The minimum optical phonon frequency of crystals with the antifluorite structure: finding a match to a target

The task: find which of 10 crystals with the antifluorite structure reaches a minimum optical phonon frequency of 233.3 cm⁻¹, within 5.0 cm⁻¹, calculating one candidate at a time with r2SCAN in VASP 6.6.1.

For each candidate, the volume per atom is known from earlier calculations:

```
candidate  volume per atom (Å³)
Ta2Ni                     17.27
In2Cu                     20.81
In2Ag                     24.16
In2Ni                     19.57
Cd2C                      16.64
Al2Pt                     17.12
Al2Au                     18.04
Al2Ni                     14.90
Ni2Si                     12.15
In2Au                     23.66
```

For crystals with the antifluorite structure, earlier results link a larger volume per atom to lower values of minimum optical phonon frequency in most cases, which guides the choice of candidate.

The first candidate is Al2Ni, with a minimum optical phonon frequency of 279.9 cm⁻¹. This is more than the target, which points toward a larger volume per atom. Al2Au, with 18.04 Å³, gives 231.2 cm⁻¹. Being close enough to 233.3 cm⁻¹, this crystal ends the search.